**AlNi2Ag (F-43m): solving for the pressure at a wanted Fermi velocity**

Calculations with LDA in Elk 10.4.9 were used to find the pressure at which the Fermi velocity of AlNi2Ag (F-43m) is 6.095 ×10⁵ m/s, within 0.020 ×10⁵ m/s. The input structures are PBEsol-relaxed. Only 0, 3, 6 and 12 GPa can be run, and nothing in between.

A first run at 0 GPa yields 5.769 ×10⁵ m/s. Result of the first run is too low, and it was taken at the outermost setting. The search therefore continues on the only side left, with 3 GPa, giving 5.856 ×10⁵ m/s. A straight line through the last two runs hits the target at about 11.2 GPa. The nearest available setting is 12 GPa, which gives 6.093 ×10⁵ m/s. That is close enough to 6.095 ×10⁵ m/s to be within the tolerance, so no further runs are needed.

The table below lists every run from this procedure in the order it was carried out.

```
pressure (GPa)	mean Fermi velocity (×10⁵ m/s)
0	5.769
3	5.856
12	6.093
```